The question here is which strain along [110] under uniaxial stress brings the uniaxial stress of LaAlO3 (cubic perovskite) to 9.61 GPa, with a tolerance of 1.00 GPa. The runs were done with PBE in VASP. Runs are possible only at the following settings: -3, -1.5, +1.5 and +3 %.

The search begins with a run at -3 %, which gives -10.76 GPa. Because more stretching needs more tensile stress, a value that is too low calls for -1.5 % next. This run gives -5.15 GPa. From the last two runs, a linear estimate places the target at about +2.4 %. At +3 %, the nearest available setting, we obtain 9.07 GPa. This meets the target of 9.61 GPa within the tolerance, so no further runs are needed. In total the search took three runs.